This search looks for the strain along [001] under uniaxial stress at which the transverse strain of Si2GeO6 (C222) comes to −0.216 %, within 0.040 %, using rigid-ion Morse in LAMMPS. Our setup supports runs at -1, -0.5, +0.5 and +1 % only.

We start at +1 % and obtain −0.413 %. The current result is too low, and a crystal that is stretched in one direction usually shrinks across it. The next run therefore uses +0.5 % and yields −0.207 %. This value falls within the tolerance, and the search concludes.